Calculations with HSE06 in VASP 6.6.1 were run on one candidate at a time to find which of 10 crystals of two elements had a minimum direct gap of 1.728 eV, within 0.200 eV. The crystal structures had been relaxed with r2SCAN+rVV10 before these calculations. The table below gives the known mean atomic mass of each candidate.

```
candidate,mean atomic mass (u)
SiS2 (CdI2 type),30.7
PbS (P4/nmm),119.6
MoTe2 (P-6m2),117.0
PbTe (P6_3mc),167.4
BN (P-6m2),12.4
GeH4 (P2_12_12_1),15.3
SnO (wurtzite),67.4
Te2C (Pa-3),89.1
GeS (P3m1),52.3
Te2C (Pbcn),89.1
```

Earlier results for crystals of two elements showed that those with a higher mean atomic mass mostly had a smaller minimum direct gap. This guided the choice of candidates. The first calculation, for MoTe2, gave 1.495 eV. Since the last result fell short of the target, Te2C (Pa-3) was tried next, as its mean atomic mass of 89.1 u was lower. It gave 1.905 eV. This crystal met the tolerance, and the search ended with it. In total, two runs were made.